Calculations with r2SCAN, performed in VASP, are used to find the strain along [100] under uniaxial stress at which PdPtSi2 (Pmn2_1) has a density of 9.96 g/cm³, allowing a deviation of 0.01 g/cm³. Calculations are available only at the settings -4.5, -3, -1.5 and 0 %.

A first calculation at −4.5 % gives a value of 10.05 g/cm³.

At this stage the value was too high. It is known that stretching a crystal usually lowers its density. The search therefore turned to −1.5 %, and the result was 9.97 g/cm³. This is close enough to the target of 9.96 g/cm³, and the search stops.